**Finding the biaxial strain in the (0001) plane that gives Sb2Te2Se (R3m) a chosen strain normal to the plane**

Using CP2K with PBE+D4, we search for the biaxial strain in the (0001) plane at which Sb2Te2Se (R3m) reaches a strain normal to the plane of −1.627 %, within 0.200 %. Calculations are available only at the following settings: -1.6, -0.8, +0.8 and +1.6 %.

Our starting point is +0.8 %, which gives −0.875 %. The value so far is too high. Since a crystal that is stretched in a plane usually gets thinner across it, the next setting should lie on the side this indicates, so we try +1.6 %. It gives −1.752 %. This is within the tolerance of the target, so the search ends here. If we interpolate between the runs, exactly −1.627 % corresponds to about +1.486 %.